Which of 16 crystals of space group P3m1 has a band gap of 1.02 eV, within 0.06 eV? Candidates are calculated one by one with PBE+D3 in Quantum ESPRESSO. Structures were relaxed beforehand with PBE. Available beforehand: mean atomic mass for every candidate.

```
candidate,mean atomic mass (u)
Si4SnC5,29.1
CsLiS2,51.0
GaInP2,61.6
GaInSb2,107.0
Si5SnC6,27.6
Sn3CO8,41.3
Zn2CdHgSe4,95.0
GaIn5P6,69.1
Cd2AsBr,94.9
GaIn5N6,60.7
Al2AsP,40.0
Ga2AsP,61.3
AlB2P3,23.6
In2SbP,95.6
SiSn3O8,42.7
NaLiS2,23.5
```

Earlier results for crystals of space group P3m1 show that a higher mean atomic mass mostly comes with a smaller band gap. This guides the choice of candidate. The first crystal calculated is Si4SnC5, with a band gap of 0.88 eV. This lies below the target. A crystal with a lower mean atomic mass is tried next: NaLiS2, at 23.5 u. The result is 1.04 eV. The result is close enough to 1.02 eV, so this crystal is the one. Search finished.